Screening crystals that contain bismuth by band gap

Among 15 crystals that contain bismuth, the one with a band gap of 1.24 eV, within 0.10 eV, is sought. The band gap is calculated for one candidate at a time, with r2SCAN in GPAW. For the structures, an earlier relaxation with PBEsol was used.

Known values of mean atomic mass are given for all candidates in the following table.

```
candidate	mean atomic mass (u)
Na3Bi (Fm-3m)	69.5
Al4Bi2SbP (Pmm2)	84.8
Zr2Co2BiSb (P-4m2)	105.2
Zr4Co4Bi3Sb (P-43m)	112.4
Li2NbBiO6 (R3)	41.2
PdBi (NiAs type)	157.7
InBi (R-3m)	161.9
ScBiSeO2 (I4mm)	73.0
ScTiRuBiO6 (R3)	49.9
CuAgAuBi (P3m1)	144.3
WBi2O6 (Aea2)	77.5
AlBi3O6 (R3)	75.0
Cd2BiCl (R3m)	117.3
LuAl2BiO6 (P4/mmm)	53.4
Sr2TaBiO6 (R-3)	66.1
```

Earlier results for crystals that contain bismuth show that those with a higher mean atomic mass mostly have a smaller band gap. This is used to guide the choice. The search begins with PdBi. It gives 0.00 eV. This is too low. So a crystal with a lower mean atomic mass is taken next: Zr4Co4Bi3Sb, with 112.4 u. It gives 1.16 eV. The target of 1.24 eV is met by this crystal. The search stops here.